## Screening crystals that contain oxygen for a target band gap

Task: among 12 crystals that contain oxygen, locate one whose band gap lies within 0.200 eV of 1.254 eV. Each candidate gets its own revPBE+D3(BJ) calculation in CP2K 2026.2.

The mean nearest-neighbour distances of the candidates come from earlier calculations and are listed below.

```
candidate     structure  mean nearest-neighbour distance (Å)
GeSn3O8            C222                                 1.99
MgO2               R-3m                                 1.70
Ba3Ca3InBiO2      P-4m2                                 2.74
Ca5CdO6            P2/m                                 2.38
MgSiO3             C2/m                                 1.71
In2Ge2O7           C2/m                                 1.83
KCaCO3F           P-6m2                                 1.78
BaSeO4            F-43m                                 1.93
SnPbO2           P4/nmm                                 2.30
Al2O3              Cmcm                                 1.86
Pb2CO2            I-4m2                                 2.18
Na2O              Pn-3m                                 2.17
```

Among crystals that contain oxygen, a larger mean nearest-neighbour distance mostly goes with a smaller band gap, according to earlier results. The search uses this to pick candidates.

1. The calculation for Na2O, our first pick, gives 0.792 eV.
2. Since the value is too low, we try BaSeO4, which has a smaller mean nearest-neighbour distance (1.93 Å). Result: 3.306 eV.
3. Since the value is too high, we try GeSn3O8, which has a larger mean nearest-neighbour distance (1.99 Å). Result: 0.958 eV.

The search stops here after three runs. The results so far and the search rule put the wanted mean nearest-neighbour distance between 1.93 Å and 1.99 Å, but none of the untried candidates falls in that range. The closest result is 0.958 eV for GeSn3O8.